At which biaxial strain in the (001) plane does the density of states near the Fermi level of Ni5Au2 (C2/m) come to 1.61 states/eV per atom, within 0.01 states/eV per atom? This was answered with PBE calculations in Quantum ESPRESSO. Runs were possible only at -3, -2, -1 and 0 %.

At 0 %, the first run gave 1.74 states/eV per atom.

Since the opening run sat at the edge of the available settings and came out too high, only one direction was left to search. -2 % followed and returned 1.67 states/eV per atom.

A straight line through the two latest runs gave about -3.7 % for the target, so the next run was at -3 %, the closest available. It gave 1.62 states/eV per atom.

The tolerance was met at this point, and the search for 1.61 states/eV per atom was complete.